I ask at which share of Ga replaced by Na the maximum gap near the Fermi level of GaP (zinc blende) reaches 2.29 eV, within 0.04 eV, and answer this with HSE06 calculations in VASP 6.6.1. The geometries come from an earlier relaxation with r2SCAN, not from the method used for the properties. I could only run calculations at 0, 6.25, 12.5 and 25 %, so the answer is restricted to these settings.

I begin at 12.5 %, where I find 1.80 eV.

Since the result is too low and one run does not indicate the direction, I add a run at 6.25 %, which gives 2.02 eV.

Moving on in the same direction to 0 %, since the last step fell short, I find 2.28 eV.

This is close enough to 2.29 eV to meet the tolerance, and I stopped there.